**Screening crystals of space group I4mm for a target mean nearest-neighbour distance**

Using PBEsol in Quantum ESPRESSO, I calculate the mean nearest-neighbour distance of 14 crystals of space group I4mm one at a time until one reaches 2.107 Å within 0.030 Å. For every candidate, the mean atomic mass is known in advance and given below.

<table>
<tr><th>candidate</th><th>mean atomic mass (u)</th></tr>
<tr><td>CaIrSi3</td><td>63.3</td></tr>
<tr><td>YScInN3</td><td>48.5</td></tr>
<tr><td>CaRuPbO4</td><td>58.9</td></tr>
<tr><td>TaNbS5</td><td>62.0</td></tr>
<tr><td>W2MoSi5Ge</td><td>75.2</td></tr>
<tr><td>SrHfCuO4</td><td>56.2</td></tr>
<tr><td>ZrHfCrN3</td><td>60.6</td></tr>
<tr><td>NbW2Si3Ge3</td><td>84.7</td></tr>
<tr><td>TaNbO5</td><td>50.6</td></tr>
<tr><td>TaNbSe5</td><td>95.5</td></tr>
<tr><td>CuAgSn</td><td>96.7</td></tr>
<tr><td>AlInO2</td><td>43.4</td></tr>
<tr><td>LaNi2SiGe</td><td>71.4</td></tr>
<tr><td>ZrHfAlN3</td><td>56.5</td></tr>
</table>

I choose the next candidate using a trend seen earlier for crystals of space group I4mm: where the mean atomic mass is higher, the mean nearest-neighbour distance is mostly larger as well. First I calculate TaNbO5 and get 1.904 Å. That is too low, so I take a crystal with a higher mean atomic mass next: CaIrSi3, whose mean atomic mass is 63.3 u. It gives 2.494 Å. A straight line through the last two results puts the target at a mean atomic mass of about 55.0 u. Of the candidates left, SrHfCuO4 comes nearest, with 56.2 u, and it gives 2.047 Å. The straight line through the last two results crosses the target at a mean atomic mass near 57.2 u. The nearest candidate still open is ZrHfAlN3, with 56.5 u, and its result is 2.106 Å. With this crystal the search is complete after four runs.